# A crystal with a target maximum zone-centre phonon frequency without LO shift among crystals that contain niobium

Which of 9 crystals that contain niobium has a maximum zone-centre phonon frequency without LO shift of 303.15 cm⁻¹, within 20.00 cm⁻¹? I calculated the maximum zone-centre phonon frequency without LO shift for one candidate at a time, using PBE in VASP. The mean nearest-neighbour distance for each candidate, from earlier calculations:

| candidate | mean nearest-neighbour distance (Å) |
|---|---|
| Nb3Ir (Pm-3n) | 2.6560 |
| NbMoN2 (P-3m1) | 2.2014 |
| LiNbO3 (cubic perovskite) | 2.1404 |
| LiNbMoO6 (R3) | 1.8594 |
| LiNbO3 (P4mm) | 1.9287 |
| Nb3CN2 (P-6m2) | 2.2316 |
| NbC (NiAs type) | 2.2846 |
| NbSi2O6 (C222) | 1.6611 |
| Na2TaNbO6 (R-3) | 2.0833 |

Earlier results for crystals that contain niobium show that those with a larger mean nearest-neighbour distance mostly have a lower maximum zone-centre phonon frequency without LO shift. I used this to choose the candidates. I started with NbMoN2. Its maximum zone-centre phonon frequency without LO shift comes out as 578.24 cm⁻¹. Above the target. NbC has a larger mean nearest-neighbour distance, 2.2846 Å, and gives 591.37 cm⁻¹. Against the rule of thumb, NbC moved the value away from the target. The mean nearest-neighbour distance evidently does not decide alone. I continued from there. Since the value is too high, the next choice is Nb3Ir, whose mean nearest-neighbour distance is larger at 2.6560 Å. The result is 290.43 cm⁻¹. That meets the target of 303.15 cm⁻¹, and the search stops after three runs.